# Pressure needed for a given density in SiGe2C (P3m1)

The density of SiGe2C (P3m1) is to be brought to 4.476 g/cm³, within 0.030 g/cm³, by varying the pressure. Each run is an r2SCAN calculation in GPAW. Only the settings 0, 4, 8, 12 and 16 GPa are available for runs.

Starting at 0 GPa, the result is 4.295 g/cm³. The result so far is too low. As pressure raises the density, the search moves to 4 GPa, which yields 4.479 g/cm³. This lies within the tolerance of the target, so no further run is needed. Total: two runs.